The search covers 8 crystals of four elements, with the goal of an elastic constant C12 of 108.17 GPa to within 4.00 GPa. Candidates are calculated one by one with LDA as implemented in GPAW 26.7.0.

From earlier calculations, the volume per atom is known for every candidate. The values are shown below.

| candidate | structure | volume per atom (Å³) |
|---|---|---|
| Y4AsPS3 | P-6m2 | 23.384 |
| MgZnCd2Te4 | I-4 | 30.883 |
| MgAgPdSn | F-43m | 16.901 |
| ScAlInN3 | P3m1 | 10.390 |
| Y2Ni2SiTe | R3m | 18.681 |
| Cs2NaBiF6 | Fm-3m | 17.775 |
| TaRuWMo | F-43m | 15.088 |
| ZnHgSeS | P3m1 | 22.870 |

Earlier results for crystals of four elements show that those with a larger volume per atom mostly have a lower elastic constant C12. This guides the choice of candidates.

For the first candidate, ZnHgSeS, the calculated elastic constant C12 is 48.80 GPa. This is too low, so the next candidate should have a smaller volume per atom: MgAgPdSn, with 16.901 Å³. It gives 107.87 GPa. Since this result is within the tolerance of the target value, the search among the candidates is complete.